### Crystals of three elements: screening by longitudinal speed of sound

The question here is which of the 14 crystals of three elements comes to a longitudinal speed of sound of 5.731 km/s, to within 0.200 km/s. Calculations are done one candidate at a time, with SevenNet-l3i5 in SevenNet.

The candidates and their previously known mean atomic mass are listed here.

| candidate | structure | mean atomic mass (u) |
|---|---|---|
| AlNi2Cu | P4/mmm | 51.98 |
| FeSiGe | I4/mmm | 52.19 |
| In4As3P | P-43m | 89.38 |
| Cr2AlAs | P2_1 | 51.47 |
| GaInSe2 | P2/m | 85.62 |
| Ti3SiC4 | P-43m | 27.47 |
| NbRhIr2 | P4/mmm | 145.06 |
| HfMoN2 | C2/m | 75.61 |
| WMoN2 | Pmma | 76.95 |
| InTlP2 | R3m | 95.29 |
| Sc3GaO6 | R-3 | 30.06 |
| Ga2Pt3Sn2 | Cm | 137.44 |
| LaZn2Pt3 | Cmmm | 142.48 |
| Zn3Al2O6 | R3m | 31.46 |

The choice was guided by earlier results for crystals of three elements: where the mean atomic mass is higher, the longitudinal speed of sound is mostly lower.

1. A first calculation for GaInSe2 returns 3.461 km/s.
2. To bring the value up, a candidate with a lower mean atomic mass is needed. Ti3SiC4, whose mean atomic mass is 27.47 u, gives 7.590 km/s.
3. Draw a straight line through the last two results. It reaches the target near a mean atomic mass of 53.65 u. The closest remaining candidate is FeSiGe (52.19 u), and it gives 5.596 km/s.

This crystal meets the target within the tolerance, and the search finished after three runs.